We want to find the pressure at which Pd2Ge (P6_3/mmc) has a density of 10.76 g/cm³, give or take 0.03 g/cm³. To find it, we run PBE in GPAW. The set of possible runs is limited to 0, 2.5, 5, 7.5 and 10 GPa.

The first run, at 0 GPa, gives 10.31 g/cm³. The current value is too low. It is known that pressure raises the density. Following that, the next setting is 5 GPa, with a result of 10.64 g/cm³. A linear estimate from the last two points puts the target near 6.8 GPa. So we go to 7.5 GPa, the closest available setting, and get 10.78 g/cm³. With 10.78 g/cm³ at 7.5 GPa, the target is met, after three runs altogether.